## Finding the share of Cd replaced by Zn for a target longitudinal speed of sound in LiCdAs (half-Heusler)

We look for the share of Cd replaced by Zn that brings the longitudinal speed of sound of LiCdAs (half-Heusler) to 4.64 km/s (tolerance 0.04 km/s), calculating with PET-OMAD-S in UPET 0.3.1. Only the settings 0, 25, 50, 75 and 100 % are available for runs.

The first run, at 100 %, gives 4.84 km/s. 75 % is tried next and gives 4.65 km/s. It was the only direction left, because the first run used an extreme setting and its value was too high. That is close enough to the target of 4.64 km/s, and no further runs are needed.